## Setting the transverse speed of sound of ScPdSb (half-Heusler) by share of Pd replaced by Pt

The aim here is to find the share of Pd replaced by Pt at which ScPdSb (half-Heusler) has a transverse speed of sound of 2.236 km/s, give or take 0.004 km/s. Each run uses MACE-MPA-0 in MACE 0.3.16. The available settings are limited to 0, 25, 50, 75 and 100 %.

First up is 50 %, giving 2.303 km/s. The value is too high so far. One run is not enough to tell which direction helps, so we try 100 % next, which gives 2.323 km/s.

That step went the wrong way. At 25 %, on the other side, the result is 2.281 km/s. Still not far enough, although the direction was right. At 0 %, the result is 2.239 km/s. This result is within tolerance, and the search is done.